Matching a target density within a set of crystals of space group C2/m

The aim of this numerical experiment is to find, among 15 crystals of space group C2/m, one whose density is 9.318 g/cm³ within 0.400 g/cm³. The density is calculated with PET-MAD-S 1.6 in UPET, one candidate at a time.

The following table lists the mean atomic mass of each candidate, which is already known.

| candidate | mean atomic mass (u) |
|---|---|
| Si | 28.1 |
| Zr5NbN6 | 52.8 |
| BaSr3F8 | 46.0 |
| SnPb3Te4 | 156.3 |
| YScBN3 | 31.1 |
| BaSrCd4P4 | 79.8 |
| Li3Al2Bi2 | 70.4 |
| Pt3Ge | 164.5 |
| TiNbAl6 | 37.8 |
| Ba2LaNbO6 | 60.2 |
| MgZnO2 | 30.4 |
| AlCdIr4B4 | 95.2 |
| Ga6SbPSe4 | 73.9 |
| Nb3Mo5 | 94.8 |
| Y6ScInN8 | 50.3 |

In earlier results for crystals of space group C2/m, those with a higher mean atomic mass have mostly shown a higher density too, and the selection of candidates relies on this.

1. The calculation for Si, the first candidate, yields 2.217 g/cm³.
2. Because the last result is too low, we move to AlCdIr4B4, whose mean atomic mass of 95.2 u is higher. The calculation yields 13.296 g/cm³.
3. The straight line through the last two results hits the target near 71.1 u in mean atomic mass. Of the crystals left, Li3Al2Bi2 is nearest, with 70.4 u. It comes out at 4.948 g/cm³.
4. From the last two results on a straight line, the target lies at about 83.4 u in mean atomic mass. The run on BaSrCd4P4 (79.8 u) gives 5.324 g/cm³.
5. The result is below the target, so we continue with Nb3Mo5, a candidate with a higher mean atomic mass (94.8 u), and obtain 9.522 g/cm³.

With this value inside the tolerance, the crystal sought has been found, and the search ends after five runs.